# Target Debye temperature among crystals of space group Fmmm

The search covers 13 crystals of space group Fmmm, with a target Debye temperature of 124.32 K and a tolerance of 20.00 K. The Debye temperature of one candidate at a time is calculated with MACE-MPA-0 in MACE.

Previously calculated values of mean nearest-neighbour distance are as follows.

| candidate | mean nearest-neighbour distance (Å) |
|---|---|
| CsSnPbBr5 | 2.99 |
| Nb2W3 | 2.77 |
| AlW2 | 2.66 |
| CsSnPbCl5 | 2.83 |
| Pd2SeO | 2.23 |
| HfTaSi | 2.67 |
| Hf2W | 2.79 |
| Ga2Pd3Pt3 | 2.78 |
| ZrSi4GeSn2O16 | 1.87 |
| MnFe4Co6Ni4Pd | 2.51 |
| CoNiB | 2.12 |
| W3Mo2Si10 | 2.61 |
| FeNi8Pt7 | 2.60 |

Earlier results for crystals of space group Fmmm show that a larger mean nearest-neighbour distance mostly comes with a lower Debye temperature. This trend guides the choice of candidates.

First, AlW2 is calculated. Its Debye temperature is 325.57 K. Since the value exceeds the target, a crystal with a larger mean nearest-neighbour distance is chosen next. This is CsSnPbBr5, at 2.99 Å, which gives 112.19 K. This matches the target within the tolerance, so this crystal is the one sought.